Using LDA in GPAW, I calculated the mean nearest-neighbour distance for one candidate at a time, to find which of 11 crystals of three elements reaches 2.8392 Å within 0.0300 Å.

The table below lists the mean atomic mass of each candidate, which was known beforehand:

| candidate | structure | mean atomic mass (u) |
|---|---|---|
| LiTaO3 | P4/mbm | 47.2 |
| CdSiBi2 | P-4m2 | 139.6 |
| BeSnAs2 | R3m | 69.4 |
| Sc2Si2O7 | C2/m | 23.5 |
| HfTiGe2 | P4/mmm | 92.9 |
| MgScAu2 | Heusler | 115.8 |
| MnCo2Si | Heusler | 50.2 |
| Mg3SbAs | C2/m | 53.9 |
| Zn2In2S5 | P-3m1 | 57.9 |
| Zr2TiC3 | P-3m1 | 44.4 |
| InAlSb2 | F-43m | 96.3 |

Earlier results for crystals of three elements show that those with a higher mean atomic mass mostly have a larger mean nearest-neighbour distance. I used this to guide the choice of candidates. The first candidate was Mg3SbAs, for which the mean nearest-neighbour distance came out as 2.6847 Å. To bring the value up, the next crystal needed a higher mean atomic mass. I took BeSnAs2, with 69.4 u, and the result was 2.3554 Å. Contrary to the rule of thumb, BeSnAs2 moved the result away from the target. The mean atomic mass clearly does not decide the matter alone, and the search went on. To bring the value up, the next crystal needed a higher mean atomic mass. I took MgScAu2, with 115.8 u, and the result was 2.8316 Å. This is the crystal I was looking for, so the search ends here.